# Searching crystals of space group P2/m that contain selenium for a chosen formation energy

To find a formation energy of -0.8229 eV/atom, within 0.0400 eV/atom, among 8 crystals of space group P2/m that contain selenium, we evaluate the candidates one at a time with vdW-DF-cx in SIESTA 5.4.2. The table below collects the mean nearest-neighbour distance of every candidate, taken from earlier calculations.

| candidate | mean nearest-neighbour distance (Å) |
|---|---|
| HfTaSe4 | 2.6279 |
| ZrTiSn2Se8 | 2.6679 |
| PtWSe4 | 2.5487 |
| PdWSe4 | 2.5376 |
| CaY2Te2Se2 | 2.8913 |
| GeSnSe4 | 2.6589 |
| WSnSe4 | 2.5869 |
| WPbSe4 | 2.6022 |

The choice follows a trend from earlier results for crystals of space group P2/m that contain selenium: those with a larger mean nearest-neighbour distance mostly have a lower formation energy. A calculation for PdWSe4, the first candidate, yields -0.1867 eV/atom. To bring the result down, the next candidate is GeSnSe4, whose mean nearest-neighbour distance of 2.6589 Å is larger. It gives -0.2734 eV/atom. Too high, so we pick a crystal with a larger mean nearest-neighbour distance. The choice is ZrTiSn2Se8, at 2.6679 Å, which gives -0.8021 eV/atom. This crystal is the one the search looks for, so the search ends.